We seek the strain along [001] under uniaxial stress at which SnO2 (rutile) has a uniaxial stress of 3.1 GPa, to within 0.6 GPa. The answer comes from LDA calculations run in SIESTA. Calculations are available only at -2, -1, +1 and +2 %.

A first run at −2 % gives −6.2 GPa.
Because more stretching needs more tensile stress, the search can respond to a value that is too low in a definite way. It continues with −1 %. That run gives −3.0 GPa.
The last two runs define a straight line that meets the target at roughly +0.9 %. The setting +1 % lies closest to this. It gives 2.8 GPa.
This result is within the tolerance. No further run is needed.